There are 13 crystals of space group Cmm2 to choose from, and the goal is a volume per atom of 13.20 Å³ within 0.90 Å³. Candidates are calculated in turn with PBE in the unnamed plane-wave code. The following list gives the mean atomic mass of each candidate, known in advance.

| candidate | mean atomic mass (u) |
|---|---|
| Y2Sc3In3N8 | 48 |
| BaZrAg2Te4 | 119 |
| NbIr2RuO8 | 59 |
| NbCu3Se2S2 | 63 |
| ZrFe3Mo3Si6 | 55 |
| NbAu3Se2S2 | 113 |
| VIr2RuO8 | 55 |
| SrZrAg2Se4 | 89 |
| ZrFe3Mo3Ge6 | 76 |
| In4As3P | 89 |
| ZrFe3Mo3Sn6 | 97 |
| SrZrAg2Te4 | 113 |
| HfTi2VO8 | 38 |

Among crystals of space group Cmm2, a higher mean atomic mass has mostly gone with a larger volume per atom in earlier results, so the next candidate is chosen accordingly.

The search begins with ZrFe3Mo3Sn6, which gives 18.52 Å³. The result is above the target, so I moved to a crystal with a lower mean atomic mass, namely SrZrAg2Se4 at 89 u. It gives 25.91 Å³. The result for SrZrAg2Se4 moved away from the target, against the rule of thumb, so the mean atomic mass is not all that matters here. The search goes on. To bring the value down, the next candidate has a lower mean atomic mass: Y2Sc3In3N8 (48 u). The result is 12.94 Å³. This is close enough to 13.20 Å³, and the search ends here after three runs.